Volume per atom of Fe2CoNi (P4mm) as a function of strain along [110] under uniaxial stress

The task is to determine the strain along [110] under uniaxial stress that brings the volume per atom of Fe2CoNi (P4mm) to 11.755 Å³, allowing a deviation of 0.008 Å³. Each run is an MEAM calculation in LAMMPS 22 Jul 2025. Consider only 0, +1.5, +3 and +4.5 %, since runs at any other setting are not possible here.

At 0 %, the calculation yields 11.593 Å³. The value so far is too low. Since stretching a crystal usually gives it more volume, the next setting is +3 %. It gives 11.694 Å³.

The line through the two most recent results meets the target at roughly +4.8 %. Rounded to an available setting, this is +4.5 %, giving 11.759 Å³. The result is within the tolerance of the target value, so no further run is needed. The search took three runs.

The complete sequence of runs is summarized below.

```
strain (%)  volume per atom (Å³)
0                         11.593
3                         11.694
4.5                       11.759
```